## Search for the thickness of a film with (11-20) faces that yields a target ionisation energy in Al2PN (P3m1)

For Al2PN (P3m1), the thickness of a film with (11-20) faces yielding an ionisation energy of 5.326 eV to within 0.030 eV is sought. PBEsol calculations with Quantum ESPRESSO 7.5 are used for this purpose. Runs could be performed at 3.5, 5.2, 6.9 and 8.6 Å only.

The search is started at 3.5 Å, where 5.771 eV is obtained. The value from the first run at an extreme setting was found to be too high, which left settings on one side only. 6.9 Å was taken next and gave 5.305 eV. The tolerance is therefore satisfied, and the search was completed after two runs.